**Which of the crystals of two elements reaches a wanted density**

Among 12 crystals of two elements, I search for a density of 3.0 g/cm³ within 0.4 g/cm³, using PBE in the unnamed code for one candidate after another. For all candidates, the mean atomic mass is known in advance:

| candidate | mean atomic mass (u) |
|---|---|
| GeSe3 (I4/mmm) | 77.4 |
| LiSn2 (cubic Laves) | 81.5 |
| NaGa2 (P6/mmm) | 54.1 |
| SiN (P4/nmm) | 21.0 |
| HfPb2 (I4/mmm) | 197.6 |
| MgV3 (Cu3Au type) | 44.3 |
| InAs2 (fluorite) | 88.2 |
| Ga2O (P6/mmm) | 51.8 |
| BiAs (zinc blende) | 142.0 |
| LiMo3 (Cu3Au type) | 73.7 |
| Si3B2 (P4/mbm) | 21.2 |
| Hf3C (Cu3Au type) | 136.9 |

In earlier results for crystals of two elements, the density mostly rises with the mean atomic mass, so a higher mean atomic mass points to a higher density. I picked candidates on that basis. For Ga2O, the first candidate, I get 5.6 g/cm³. Since the value is above the target, I choose SiN, whose mean atomic mass is lower at 21.0 u. Its result is 2.8 g/cm³. This is the crystal I was looking for.